# Search over thickness of a film with (10-10) faces for a chosen density of states near the Fermi level of AlCu (R-3m)

This section looks for the thickness of a film with (10-10) faces that gives AlCu (R-3m) a density of states near the Fermi level of 0.47 states/eV per atom, within 0.01 states/eV per atom. All runs use PBE in Quantum ESPRESSO. Calculations are available only at 4, 4.8, 5.6 and 6.4 Å.

Run 1 is at 4.8 Å and gives 0.39 states/eV per atom. The result is too low. A single run cannot show the direction. The next run is at 6.4 Å, and it gives 0.32 states/eV per atom. This step went in the wrong direction. A run on the other side, at 4 Å, gives 0.47 states/eV per atom. This meets the target. At 4 Å the value is 0.47 states/eV per atom. The search took three runs.